Using PET-OMAD-S in UPET, we calculate the transverse speed of sound of one candidate at a time, looking among 12 elemental crystals for one that gives 4.0 km/s within 0.1 km/s.

Earlier calculations give the mean nearest-neighbour distance for every candidate, as shown in the following table.

```
candidate	mean nearest-neighbour distance (Å)
Si (Pm-3m)	2.51
Si (I4/mmm)	2.34
Si (diamond)	2.35
Cu (P6_3/mmc)	2.52
Pd (P6_3/mmc)	2.73
Ti (P6/mmm)	2.67
Al (hcp)	2.82
Li (hcp)	3.05
Mn (fcc)	2.45
Sb (Pm-3m)	3.06
Mo (bcc)	2.71
Ge (P4_32_12)	2.48
```

When we look at earlier results for elemental crystals, a larger mean nearest-neighbour distance tends to go with a lower transverse speed of sound. That gives us a sensible way to choose. Starting with Al, we get a transverse speed of sound of 2.7 km/s. Since the value falls short, we look for a smaller mean nearest-neighbour distance. Ge has 2.48 Å, and its result is 2.4 km/s. For Ge the value went the wrong way, which the rule of thumb did not predict. This shows the mean nearest-neighbour distance is only part of the story, and the search continues. We are below the target, so we go to Si (I4/mmm), whose mean nearest-neighbour distance of 2.34 Å is smaller. This gives 4.0 km/s. This crystal matches the target closely enough, and the search is complete.